For SrBiO3 (P2_1/c), the minimum direct gap is to be brought to 0.96 eV within 0.01 eV by choosing the biaxial strain in the (001) plane. Runs use PBEsol in VASP 6.6.1. No setting other than 0, +1.5, +3 and +4.5 % can be run.

A first run is made at 0 %. It gives 1.05 eV.

Since the first run sat at the edge of the available settings and its value was too high, the remaining settings all lie on one side. Of these, +1.5 % is tried next and gives 0.96 eV.

This is close enough: 0.96 eV at +1.5 %. Two runs were needed.